The question: at which biaxial strain in its plane does the electron affinity of GaTe (single layer) reach 3.85 eV, within 0.02 eV? We answer it with PBE+D4 calculations in CP2K. Runs are possible only at 0, +1.5, +3 and +6 %.

Starting at +6 % gives 4.47 eV. The first run used the setting at one end of the range, and its value came out too high. Only settings on one side remain, so +3 % is next. It gives 3.98 eV.

Draw a straight line through the last two points. It hits the target near +2.2 %. The next run is at +1.5 % and gives 3.85 eV. This meets the target of 3.85 eV. The search took three runs.